Screening crystals of three elements for a chosen minimum direct gap

Which of 11 crystals of three elements has a minimum direct gap of 0.61 eV, within 0.10 eV? We calculate the minimum direct gap one candidate at a time with r2SCAN in GPAW 26.7.0. All crystal structures had been relaxed with PBE before these calculations. Each candidate's mean atomic mass is given here:

```
candidate                  mean atomic mass (u)
LiCoO2 (R-3m)                              24.5
MgCdS2 (P3m1)                              50.2
CuAgCl2 (P3m1)                             60.6
LiSbS3 (R3c)                               45.0
Pb2TeS (P4/mmm)                           143.5
In2BrCl (P4/mmm)                           86.2
Pb5Se4S (Immm)                            138.4
TiSnO3 (cubic perovskite)                  42.9
Ti2GeO6 (C222)                             29.4
GaInO3 (R32)                               46.5
Ge2N2O (Cmc2_1)                            37.9
```

For crystals of three elements, those with a higher mean atomic mass mostly have a smaller minimum direct gap. We use this to choose the next candidate. The search begins with LiSbS3. The result is 0.72 eV. Above target. MgCdS2 has a higher mean atomic mass, 50.2 u, and gives 2.40 eV. Against the rule of thumb, MgCdS2 moves away from the target. The mean atomic mass is not all that matters. Since the result is too high, the next candidate has a higher mean atomic mass: Pb5Se4S, at 138.4 u, giving 0.68 eV. This is the crystal we wanted. We stop here.